For CuSn3 (C2/m), the volume per atom depends on the pressure. We look for the setting that gives 20.9 Å³, within 0.1 Å³, using PBEsol in GPAW. Runs can only be made at 0, 2, 4 and 6 GPa.

A first calculation at 0 GPa gives 22.6 Å³. Here the result is too high. Since pressure lowers the volume per atom, we can tell where to look rather than guess. The next run uses 4 GPa, and it yields 21.4 Å³.

A straight line through the last two runs reaches the target at about 5.7 GPa. The nearest available setting is 6 GPa, which gives 20.9 Å³. That value is near enough to the target, so we stop after three runs.